The question is which of 13 crystals of three elements has a minimum direct gap of 1.797 eV, within 0.100 eV. I calculated candidates one at a time using PBE in ABINIT 10.8.3.

The formation energy of each candidate is already known from earlier calculations, and I list it in the table below.

| candidate | structure | formation energy (eV/atom) |
|---|---|---|
| CaHBr | P6_3/mmc | -1.313 |
| HfWO5 | Pm | -2.610 |
| LiTaO3 | C2/c | -2.666 |
| TiSiO4 | I-4 | -2.895 |
| Al5AsP4 | R3m | -0.604 |
| SrZrO3 | cubic perovskite | -3.231 |
| ZrHfO4 | P-4m2 | -3.404 |
| YAl3N4 | Cmmm | -1.109 |
| SiCO4 | P2_1 | -1.754 |
| ZnPbTe2 | P-4m2 | -0.278 |
| SrMgS2 | R-3m | -1.736 |
| CsPbCl3 | cubic perovskite | -1.571 |
| Li4SeS | R-3m | -1.308 |

For crystals of three elements, earlier results point to a pattern: a higher formation energy usually comes with a smaller minimum direct gap. That is what I went by here.

The search starts at SrMgS2, whose minimum direct gap is 3.026 eV. That is too high, so next is a crystal with a higher formation energy: YAl3N4, with -1.109 eV/atom. It gives 1.737 eV. This crystal is the match, and the search is finished after two runs.